The minimum direct gap of SiGe7Sn2C10 (C2) depends on the shear strain between [100] and [001]. We look for the setting that gives 1.67 eV, within 0.01 eV. Each run uses r2SCAN in VASP. The geometries are those relaxed with PBE, not with the method used for the values. We restrict the search to the settings we can compute, which are 0, +0.75, +1.5 and +2.25 %.

Run one uses 0 % and yields 1.72 eV. The first run used a setting at one end of the range and gave a value that is too high. Only settings on one side remain. The next run therefore uses +1.5 %, which gives 1.67 eV. That is close enough to 1.67 eV, and we stop here after two runs.